### Choice of a crystal among films that contain selenium by ionisation energy

Of 11 films that contain selenium, one is sought whose ionisation energy comes to 4.65 eV, within 0.07 eV. Each candidate is calculated in turn with PBEsol in VASP.

From earlier calculations, the candidates have the following values of mean nearest-neighbour distance:

```
candidate          crystal structure                     film  mean nearest-neighbour distance (Å)
CrCdSe2(11-20)                   R3m                    4.2 Å                                2.482
Zn2TeSe(100)                  Pmn2_1                    4.1 Å                                2.419
Sn4PbTe4Se(100)               I4/mmm                    4.4 Å                                2.914
ZrSe2(100)                    Pca2_1                   13.3 Å                                2.586
MgCd2Te2Se(11-20)               P3m1                    6.7 Å                                2.662
Mg2SeS(11-20)                   R-3m                    5.6 Å                                2.577
Hg5Se2S3(110)                      –  10 Å, Se at the surface                                2.526
Zn3Te2Se(100)                   Imm2                    8.4 Å                                2.470
K4SeC4S3N4(010)                    –  13 Å, Se at the surface                                1.722
Zn2CdSeS2(100)                  Imm2                    7.9 Å                                2.339
Te8Se(100)                        C2                    7.4 Å                                2.762
```

For films that contain selenium, earlier results link a larger mean nearest-neighbour distance to a lower ionisation energy in most cases. The choice of the next candidate follows this trend.

1. The calculation for ZrSe2(100) comes first and yields 4.10 eV.
2. Since the value lies below the target, Zn2CdSeS2(100) is chosen next for its smaller mean nearest-neighbour distance of 2.339 Å. It yields 5.84 eV.
3. The last two results, joined by a straight line, call for a mean nearest-neighbour distance near 2.508 Å. Among those left, Hg5Se2S3(110) (2.526 Å) is closest. It gives 5.25 eV.
4. The value is too high. With a larger mean nearest-neighbour distance of 2.577 Å, Mg2SeS(11-20) is next and gives 4.64 eV.

The result lies within the tolerance, so this crystal is the one sought. The search took four runs.